Finding the share of S replaced by As that gives Cd3SnS4 (Cmmm) the wanted lattice parameter a

At which share of S replaced by As does the lattice parameter a of Cd3SnS4 (Cmmm) come to 7.7389 Å, within 0.0010 Å? We answer this with PBEsol calculations in VASP 6.6.1. Calculations are only available at the following settings: 0, 6.25, 12.5 and 25 %.

To begin with, we calculate at 6.25 % and get 7.7425 Å. That is too high, and one run does not tell us which way to go, so we try a second run at 0 %. It gives 7.7392 Å. This is close enough to the target of 7.7389 Å, and the search ends after two runs.